# Pressure and the lattice parameter b of Au4SnPbP4 (Amm2)

We seek the pressure at which Au4SnPbP4 (Amm2) has a lattice parameter b of 3.2578 Å, within 0.0040 Å. The answer comes from PBE calculations in the unnamed code. Only the settings 0, 1, 2 and 4 GPa are available for runs.

At 0 GPa, the first run yields 3.2830 Å. The current result is too high. Because pressure usually shortens the lattice parameters, the search turned to 2 GPa, which gave 3.2392 Å.

A straight line through the last two runs reaches the target at about 1.2 GPa. The nearest available setting is 1 GPa. It gives 3.2602 Å. This is close enough to the target of 3.2578 Å. The search stops here.